The question was which of 9 crystals of three elements has an effective electron mass of 0.113 mₑ, within 0.020 mₑ. The effective electron mass was calculated with PBE+D3 in GPAW, for one candidate at a time. Structural relaxation had been carried out beforehand with r2SCAN.

Earlier calculations have already provided the minimum direct gap of every candidate. These values are listed here:

| candidate | minimum direct gap (eV) |
|---|---|
| GaPO4 (I-4) | 5.17 |
| MgCd5S6 (Cm) | 1.42 |
| LiAuCl2 (R-3m) | 1.42 |
| Cd5HgS6 (Cm) | 0.80 |
| LiCuCl2 (R-3m) | 1.75 |
| LiZnSb (P6_3mc) | 0.46 |
| BPO4 (I-4) | 7.84 |
| AlPO4 (I-4) | 5.89 |
| Cd5PbS6 (Cm) | 1.68 |

For crystals of three elements, a larger minimum direct gap has been found in earlier results to go mostly with a larger effective electron mass. The choice was guided by this.

For AlPO4, the first candidate, the effective electron mass came out as 0.569 mₑ.

The result exceeded the target, and LiZnSb, whose minimum direct gap was 0.46 eV, was chosen for its smaller minimum direct gap. It gave 0.126 mₑ.

This crystal is therefore the one that was looked for, and the search was ended there.